### Finding the biaxial strain in the (100) plane that gives Ba2TaBiO6 (Pmm2) a chosen density

The task is to find the biaxial strain in the (100) plane at which Ba2TaBiO6 (Pmm2) has a density of 6.35 g/cm³, to within 0.02 g/cm³. The calculations use vdW-DF2 in SIESTA. Only the following settings are available for runs: 0, +1.5, +3 and +4.5 %.

The first run, at +4.5 %, gives 6.20 g/cm³. Our current result is too low. We know that stretching a crystal usually lowers its density, and this tells us to move to +1.5 %. There the value is 6.49 g/cm³.

A straight line through the last two runs reaches the target at about +2.9 %. The nearest available setting is +3 %, which gives 6.34 g/cm³. The value falls within the tolerance, so no further runs are needed. In all, the search took three runs.